Searching among films with (11-20) faces for a target electron affinity

Out of 11 films with (11-20) faces, I looked for one with an electron affinity of 4.0 eV, within 0.1 eV. Each candidate was calculated in turn using HSE06 in VASP. All structures had first been relaxed with PBE, and these relaxed structures were then used for the calculations. Earlier calculations give the band gap for every candidate, as shown in the following table.

```
candidate          crystal structure    film  band gap (eV)
LiMgH3(11-20)                    R3c   7.4 Å           3.96
AlIn2SbAs2(11-20)               P3m1   6.6 Å           1.04
Mg5Se2S3(11-20)                  R3m   4.1 Å           3.89
Pb3SeS2(11-20)                 P-3m1   8.6 Å           1.96
In2SbAs(11-20)                  P3m1   6.8 Å           1.33
InBPN(11-20)                     R3m   5.1 Å           0.64
B2PN(11-20)                      R3m   8.7 Å           1.15
In2SbP(11-20)                   P3m1   8.9 Å           1.55
LaCuSO(11-20)                  P-6m2   8.0 Å           2.80
AlP(11-20)                  wurtzite  15.5 Å           2.64
MgZnO2(11-20)                   P3m1   6.6 Å           3.81
```

Earlier results for films with (11-20) faces show that those with a larger band gap mostly have a smaller electron affinity, and this was used to guide the choice of candidates.

The first candidate is In2SbP(11-20), and its electron affinity comes out as 3.7 eV.

As this is too low, a crystal with a smaller band gap was needed, and B2PN(11-20), at 1.15 eV, gives 4.2 eV.

Based on a straight line through the last two results, the band gap needed is about 1.31 eV. The closest remaining candidate is In2SbAs(11-20) (1.33 eV), giving 4.0 eV.

This lies close enough to the target of 4.0 eV, so the search ended with this crystal after three runs.